## Finding the pressure that gives LiRh2As (Heusler) a wanted maximum zone-centre phonon frequency without LO shift

At which pressure does the maximum zone-centre phonon frequency without LO shift of LiRh2As (Heusler) reach 437.3 cm⁻¹, within 2.0 cm⁻¹? To answer this, calculations with optB88-vdW in VASP 6.6.1 are run at several settings. The settings available for the runs are limited to 0, 3, 6 and 12 GPa.

The search opens with a run at 3 GPa, and the result is 426.2 cm⁻¹. Because the value falls short of the target and one point alone does not reveal the trend, we add a run at 0 GPa, which yields 415.3 cm⁻¹.

A straight line through the last two runs reaches the target at about 6.1 GPa. The nearest available setting is 6 GPa, and there the result is 436.3 cm⁻¹. That is within the tolerance around the target of 437.3 cm⁻¹, which brings the search to an end.